Candidates: 13 crystals of space group R-3m. Target minimum direct gap: 1.079 eV, within 0.100 eV. Method: rev-vdW-DF2 in VASP, one candidate at a time. Earlier calculations supply the formation energy for each candidate. The table below gives them.

```
candidate    formation energy (eV/atom)
MgCl2                            -2.067
CdCl2                            -1.227
Zn3CdCl8                         -1.224
MgHgO2                           -1.689
Bi2Te2S                          -0.328
MgGa2Se4                         -0.772
Pb4Sb2Te2S5                      -0.493
NaSbS2                           -0.779
Pb4As2Te2S5                      -0.429
Pb4Bi2Te2S5                      -0.534
MgAl2Se4                         -0.988
PbBr2                            -1.137
AlSiTe                           -0.248
```

Among crystals of space group R-3m, a higher formation energy mostly goes with a smaller minimum direct gap. Earlier results show this. The choice of candidate follows it.

Candidate one is MgHgO2. Result: 2.275 eV. The value lies above the target. A candidate with a higher formation energy is needed. CdCl2, at -1.227 eV/atom, gives 3.455 eV. The result for CdCl2 moved away from the target. This goes against the rule of thumb. The formation energy alone does not decide the outcome. Since we are above the target, we look for a higher formation energy. For Pb4As2Te2S5 it is -0.429 eV/atom, and the result is 0.194 eV. Fitting a straight line to the last two points gives a formation energy of about -0.646 eV/atom. Pb4Bi2Te2S5, at -0.534 eV/atom, is the nearest match left. It yields 0.356 eV. The result falls short of the target. So the search moves to a lower formation energy, picking MgGa2Se4 (-0.772 eV/atom). The result is 0.169 eV. Against expectation, MgGa2Se4 moved the result away from the target. The formation energy does not explain everything. Since the value is too low, MgAl2Se4 is calculated next, its formation energy (-0.988 eV/atom) being lower. The result is 1.048 eV. This is the crystal sought. The search ends.